For 14 crystals that contain yttrium, the volume per atom is not yet known. The crystal that reaches 33.75 Å³, within 0.70 Å³, is located by calculating the candidates successively with vdW-DF-cx in SIESTA 5.4.2. As a guide, the table below gives the mean atomic mass, which is known for every candidate:

```
candidate,mean atomic mass (u)
LiYAgP2 (Pmmm),53
LaYScAlO6 (R3),40
Cs2Y2Hg2Se3S3 (Cm),98
LaYC2I2 (Cm),84
LuYO3 (I4/mcm),62
LaYCl6 (P-6),55
LaY3I4O4 (I4mm),81
La3YI4O4 (I4mm),90
Y2AsPO8 (I-4m2),34
Y3GaN4 (R-3m),49
YPd2Si2 (I4/mmm),72
Y3InN4 (R-3m),55
CaY2Te4 (P2/m),104
YNi2Si2 (I4/mmm),52
```

The choice follows a trend seen in earlier results for crystals that contain yttrium, in which a higher mean atomic mass mostly goes with a larger volume per atom. The first candidate is Y3InN4, for which the volume per atom comes out as 14.07 Å³. Since the value is too low, CaY2Te4 is calculated next, its mean atomic mass (104 u) being higher. The result is 33.44 Å³. This crystal therefore meets the requirement, and the search ends.